Lattice parameter b of Ta5NbN3 (Cm) as a function of share of N replaced by C

Calculations with PBE in the unnamed code are used to determine the share of N replaced by C at which Ta5NbN3 (Cm) has a lattice parameter b of 9.3259 Å, within 0.0090 Å. Runs can be carried out at 0, 33.3, 66.7 and 100 %, and at no other settings.

The first run, at 33.3 %, gives 9.2650 Å. A second run at 0 % serves to find the direction, as the first value is too low. This run yields 9.2126 Å. Drawing a straight line through the two most recent results puts the target near 72 %. The closest setting that can be used, 66.7 %, yields 9.3299 Å. This lies within the tolerance, and the search ends.